Which of 8 crystals that contain germanium has a minimum direct gap of 2.0 eV, within 0.1 eV? Candidates are calculated one at a time with HSE06@PBE in GPAW 26.7.0. The crystal structures had been relaxed beforehand with a different method, PBEsol. The mean atomic mass of each candidate is already known and is listed below.

| candidate | structure | mean atomic mass (u) |
|---|---|---|
| LiTlGeF6 | F-43m | 44 |
| Zr2HfGeO8 | Pmm2 | 47 |
| ZrZn2GeO6 | R3 | 39 |
| CdGeN2 | R-3m | 53 |
| Si6GeC5 | R3 | 25 |
| ZnGe2O5 | Cmcm | 36 |
| ZnGeP2 | I-42d | 50 |
| Y2Ge2O7 | Fd-3m | 40 |

Earlier results are available for crystals that contain germanium. They show that the minimum direct gap mostly falls as the mean atomic mass rises, so a higher mean atomic mass points to a smaller minimum direct gap. This guides the selection. Candidate 1 is Si6GeC5. Its minimum direct gap is 2.5 eV. Since the value is too high, ZnGe2O5 is taken next for its higher mean atomic mass of 36 u. The result is 3.6 eV. The value for ZnGe2O5 went the wrong way. This shows that the mean atomic mass is not the only factor. Since the value is too high, LiTlGeF6 is taken next for its higher mean atomic mass of 44 u. The result is 5.9 eV. Contrary to the expected trend, LiTlGeF6 lies further from the target. The mean atomic mass alone does not decide the outcome. Since the value is too high, CdGeN2 is taken next for its higher mean atomic mass of 53 u. The result is 1.9 eV. The crystal therefore meets the target. No further candidates were examined.